The search covers 13 crystals of space group P6/mmm. Sought: a density of 5.3 g/cm³ within 0.2 g/cm³, calculated with PBE in VASP, one candidate per run. The table gives the known mean atomic mass of each candidate.

\begin{tabular}{lr}
\hline
candidate & mean atomic mass (u) \\
\hline
Ge5F & 63.7 \\
BeCd4Te & 97.7 \\
SiGe3Sn2 & 80.6 \\
Al3Ru & 45.5 \\
Be2Cd & 43.5 \\
B2Bi3 & 129.7 \\
WSiGe4 & 83.7 \\
RuRe4W & 171.6 \\
Hf4Si & 148.4 \\
NbSe2I & 94.4 \\
Ta3Br2 & 140.5 \\
MnAl5 & 31.6 \\
Si5Cl & 29.3 \\
\hline
\end{tabular}

Among crystals of space group P6/mmm, those with a higher mean atomic mass have mostly had a higher density in earlier results. The choice follows this trend.

1. Starting with B2Bi3, the density comes out as 7.5 g/cm³.
2. The result is too high. The next candidate is BeCd4Te, with a lower mean atomic mass of 97.7 u. It gives 6.9 g/cm³.
3. A lower mean atomic mass should lower the result. Candidate SiGe3Sn2 (80.6 u) gives 5.6 g/cm³.
4. Since the value is above the target, Ge5F follows, with its lower mean atomic mass of 63.7 u. It gives 6.1 g/cm³.
5. Ge5F does not follow the rule of thumb: its result is further from the target. Other factors besides the mean atomic mass play a part. Since the value is above the target, Be2Cd follows, with its lower mean atomic mass of 43.5 u. It gives 5.4 g/cm³.

That matches the target within tolerance. The search ends with this crystal.